**Worked example: finding the biaxial strain in the (001) plane at which AlN (rock salt) reaches a chosen volume per atom**

Let us find the biaxial strain in the (001) plane at which AlN (rock salt) reaches a volume per atom of 8.251 Å³, to within 0.008 Å³. We try settings one at a time, calculating each with VASP at the r2SCAN level. Only the settings -0.5, 0, +0.5 and +1 % are open to us, so we work with these.

We start at 0 %. The result is 8.205 Å³.

So far the result is too low. Here it helps that stretching a crystal usually gives it more volume. Following that, we move to +1 %, which gives 8.309 Å³.

Using a linear estimate through the last two points gives about +0.44 %. The nearest setting is +0.5 %, and there the value is 8.256 Å³.

That is within the tolerance of the target, so no further runs are needed.